## Finding the share of Au replaced by Cd that gives YAuSn (P6_3mc) a chosen lattice parameter c

At which share of Au replaced by Cd does the lattice parameter c of YAuSn (P6_3mc) reach 7.403 Å, to within 0.004 Å? Calculations with r2SCAN in VASP 6.6.1 are used to find out. The choice of settings is limited to 0, 8.33, 16.67 and 25 %, and no further values can be calculated.

Starting at 16.67 %, we obtain 7.426 Å. Too high, then. Since one run alone does not indicate the direction, we make a second at 0 % and obtain 7.482 Å. A straight line through the last two runs reaches the target at about 23.5 %. The nearest available setting is 25 %, which gives 7.405 Å. The value lies inside the tolerance, so the search finishes with three runs.